Which of the iridium-doped crystals has the required maximum gap near the Fermi level?

Here we search 8 iridium-doped crystals for a maximum gap near the Fermi level of 1.20 eV, allowing 0.04 eV either way. Every calculation is an r2SCAN+D3(BJ) run in the unnamed plane-wave code, made for one candidate before moving on.

From earlier calculations, the distance to the site's neighbours of each candidate is already known, as listed below.

| candidate | crystal structure | defect | mean distance to neighbours (Å) |
|---|---|---|---|
| LiNbO3 | R3c | Ir-doped, cell of 40 atoms | 1.961 |
| WSe2 | P6_3/mmc | Ir-doped, cell of 24 atoms | 2.565 |
| MoSe2 | P6_3/mmc | Ir-doped, cell of 24 atoms | 2.532 |
| SiO2 | rutile | Ir-doped, cell of 48 atoms | 1.936 |
| ZnS | P6_3mc | Ir-doped, cell of 48 atoms | 2.352 |
| SnSe2 | CdI2 type | Ir-doped, cell of 27 atoms | 2.500 |
| SnS2 | R-3m | Ir-doped, cell of 36 atoms | 2.386 |
| Ta2O5 | Cmmm | Ir-doped, cell of 28 atoms | 1.949 |

Earlier results for iridium-doped crystals show that those with a larger distance to the site's neighbours mostly have a smaller maximum gap near the Fermi level. We use this to guide the choice.

Take Ir-doped SiO2 first. Its calculated maximum gap near the Fermi level is 3.41 eV.

Since the value is too high, we choose Ir-doped MoSe2, with a larger distance to the site's neighbours of 2.532 Å, and obtain 0.39 eV.

A straight line through the last two results puts the target at a distance to the site's neighbours of about 2.372 Å. Of the candidates left, Ir-doped SnS2 (2.386 Å) comes nearest, and it gives 1.18 eV.

This crystal is therefore the one we wanted, found after three runs.